Screening crystals of three elements by mean nearest-neighbour distance

We calculate the mean nearest-neighbour distance of 14 crystals of three elements one by one with PET-OMat-S in UPET 0.3.1 until one reaches 2.602 Å within 0.030 Å.

For all candidates, the mean atomic mass is known in advance, as the following table shows.

```
candidate              mean atomic mass (u)
Al6Ni2Ru (P-3m1)                         42
Ni6Sn2P (P-62m)                          69
TiPtGe2 (Pmc2_1)                         97
ZrNiGe2 (Pmn2_1)                         74
MgCu3O4 (P3m1)                           35
Si4SnC5 (I-4m2)                          29
InB3N4 (P-43m)                           25
Si14GeC (P3m1)                           30
Fe2CoNi2 (R3m)                           58
TaCoSn (half-Heusler)                   120
LiNbO2 (P6_3/mmc)                        33
In4Cu7Pd (P-3m1)                         84
NaTiO2 (R-3m)                            26
HfTa2C3 (C2/m)                           96
```

The choice follows a trend from earlier results for crystals of three elements: where the mean atomic mass is higher, the mean nearest-neighbour distance is mostly larger as well. We begin with Fe2CoNi2, which gives 2.501 Å. The value falls short of the target, so we move to Ni6Sn2P, whose mean atomic mass of 69 u is higher. It gives 2.336 Å. For Ni6Sn2P, the result departs from the target despite the rule of thumb. The mean atomic mass alone does not determine the outcome. We continue with TiPtGe2, whose mean atomic mass is higher at 97 u, because the last result is too low. This yields 2.570 Å. The result is too low. A higher mean atomic mass points to TaCoSn, with 120 u, and the calculation gives 2.582 Å. The value lies within the tolerance, so this is the crystal in question and no further candidates need checking.